For BaSrZr2O6 (P4/mmm), the biaxial strain in the (001) plane was sought at which the density equals 5.55 g/cm³, within 0.01 g/cm³. The answer was obtained from PBEsol calculations in VASP. Calculations are restricted to the settings 0, +1, +2 and +3 %, and no others can be run.

First, a run at 0 % was made, giving 5.82 g/cm³.

So far the value is too high. The next setting, +2 %, was picked on the side indicated by the fact that stretching a crystal usually lowers its density, and it gave 5.64 g/cm³.

By a linear estimate through the last two runs, about +3.0 % would be needed. At +3 %, the nearest setting available, 5.55 g/cm³ was obtained.

The tolerance is met by this value, so the search was concluded.